My aim was to find the biaxial strain in its plane for which the minimum direct gap of WTe2 (single layer) comes to 0.928 eV with an accuracy of 0.010 eV. I did this with PBE in SIESTA 5.4.2. Only -1, -0.5, 0, +0.5 and +1 % could be used as settings in my runs.

For a starting point I chose -1 %. This gave 1.125 eV. I began with the extreme setting, but the value it gave was too high. All remaining settings lay on one side of it. With -0.5 % I obtained 1.073 eV.

Using the last two runs for a linear estimate, I expected the target at roughly +0.89 %. At +1 %, the closest setting I had, the result was 0.931 eV. Because this result is within the tolerance of the target, I did not need any further runs.

I have collected every run in the following table, keeping the order in which they were done.

| strain (%) | minimum direct gap (eV) |
|---|---|
| -1 | 1.125 |
| -0.5 | 1.073 |
| 1 | 0.931 |